**Screening crystals of space group I4/mcm for a target band gap**

Which of 14 crystals of space group I4/mcm has a band gap of 4.46 eV, within 0.10 eV? The band gap is calculated with HSE06@PBE in GPAW 26.7.0, one candidate at a time. Structures were relaxed beforehand with r2SCAN. The mean atomic mass of each candidate is already known:

| candidate | mean atomic mass (u) |
|---|---|
| KInTe2 | 102.3 |
| KSn2Br5 | 84.5 |
| CdPbTe2 | 143.7 |
| KPb2Br5 | 106.6 |
| InTlTe2 | 143.6 |
| SrZrO3 | 45.4 |
| InAgS2 | 71.7 |
| YTlSe2 | 112.8 |
| KSn2I5 | 113.9 |
| GaTlS2 | 84.6 |
| KIF4 | 40.3 |
| KSn2Cl5 | 56.7 |
| AlTlTe2 | 121.6 |
| YTlTe2 | 137.1 |

In earlier results for crystals of space group I4/mcm, mean atomic masses and band gaps mostly move in opposite directions: a higher mean atomic mass, a smaller band gap. The selection follows this trend.

First run: CdPbTe2, giving 0.61 eV. The value falls short of the target, so the next candidate has a lower mean atomic mass. KSn2Cl5, at 56.7 u, gives 3.83 eV. The result is below the target. We move to a lower mean atomic mass and take KIF4 (40.3 u), which gives 4.44 eV. This is the crystal that was looked for. Total: three runs.